At which strain along [010] under uniaxial stress does the uniaxial stress of Ge4SN4O (Cm) reach 3.1 GPa, within 0.3 GPa? Calculations with LDA in VASP 6.6.1 answer this. Calculations are available only at -2, -1, +1 and +2 %.

Starting at +1 %, the value is 1.6 GPa. +2 % comes next and gives 3.2 GPa. It was chosen because the value so far is too low and more stretching needs more tensile stress.

The result is within the tolerance, and no further run is needed. By interpolation, the value 3.1 GPa itself lies at about +1.94 %.